## Matching the volume per atom to a target across crystals that contain aluminium

The goal is a volume per atom of 7.700 Å³, to within 0.400 Å³, among 11 crystals that contain aluminium. Candidates are calculated one after another with PBEsol in VASP.

For all candidates, the mean atomic mass is known in advance:

```
candidate              mean atomic mass (u)
Al5CoNi4 (Cmmm)                          43
Ba2AlRuO6 (Fm-3m)                        50
AlGaSbAs (I2_12_12_1)                    73
Nb2AlC (P6_3/mmc)                        56
Al3Fe5 (Cmmm)                            45
AlBO3 (R-3c)                             17
Al4As3P (P-4m2)                          45
Mn6AlGa (P4/mmm)                         53
Hf2Al (I4/mcm)                          128
AlIn3N4 (R3m)                            53
TaNbAl4Ni2 (Cm)                          62
```

The mean atomic mass serves as a guide here, since earlier results for crystals that contain aluminium show that a higher mean atomic mass mostly comes with a larger volume per atom.

We start with Al3Fe5 and obtain 11.132 Å³. The result is above the target. We move to a lower mean atomic mass and take AlBO3 (17 u), which gives 7.942 Å³. It meets the target 7.700 Å³, and the search ends with this crystal.